Goal: find the thickness of a film with (110) faces that brings the electron affinity of InSb (zinc blende) to 4.079 eV, give or take 0.020 eV. Method: r2SCAN, code: the unnamed code. Calculations can be done at 4.6, 9.1, 13.7 and 18.2 Å, and at no other setting.

Our first setting is 13.7 Å. It gives 3.942 eV. That is too low, and a single run does not tell us which way to go, so we make a second run at 4.6 Å. It gives 3.702 eV. We moved in the wrong direction. The next run is at 18.2 Å, on the other side, and gives 4.084 eV. Target reached: 18.2 Å gives 4.084 eV, close enough to 4.079 eV.